We search 11 crystals of four elements for a density of 5.662 g/cm³. The tolerance is 0.100 g/cm³. Candidates are calculated one after the other with LDA in SIESTA 5.4.2. The known mean atomic masses of the candidates are as follows.

\begin{tabular}{lrr}
\hline
candidate & structure & mean atomic mass (u) \\
\hline
ZrSn3Te3Se5 & P3m1 & 102.1 \\
GaB2AsN2 & P3m1 & 32.4 \\
NbMnAlCo & F-43m & 58.4 \\
Zn3Cu2Cl2O4 & I4/mmm & 41.6 \\
TiAl9Ni2Pt3 & R3 & 66.2 \\
GaInTeSe & P-3m1 & 97.8 \\
Ga2CuAgO4 & P-6m2 & 46.9 \\
Nb2Si3GeC4 & R3m & 39.1 \\
Ba2ZnWO6 & Fm-3m & 62.0 \\
W3MoSe6S2 & Pm & 98.8 \\
Ta5MoC3N3 & P3m1 & 89.9 \\
\hline
\end{tabular}

In earlier results for crystals of four elements, a higher density mostly comes with a higher mean atomic mass. Candidates are chosen with this in mind.

The first candidate is ZrSn3Te3Se5. Its density comes out at 6.288 g/cm³. Since the value is too high, we try GaInTeSe. Its mean atomic mass of 97.8 u is lower. The result is 5.599 g/cm³. This crystal is the one sought, and the search stops.